### Determination of the biaxial strain in the (100) plane that yields a prescribed strain normal to the plane in NaCdSb (Pnma)

For NaCdSb (Pnma), the biaxial strain in the (100) plane giving a strain normal to the plane of -0.572 % within 0.200 % is searched for, using r2SCAN as implemented in VASP 6.6.1. The settings considered here are restricted to -2.4, -1.2, +1.2 and +2.4 %.

Starting at -2.4 %, the calculation gives 1.654 %. It is known that a crystal that is stretched in a plane usually gets thinner across it. With the current value too high, the calculation was therefore repeated at +1.2 %, which yielded -0.697 %. The result is therefore sufficiently close to the target of -0.572 %, and no further runs were needed. By interpolation between the runs, the target of exactly -0.572 % is placed at about +1.01 %.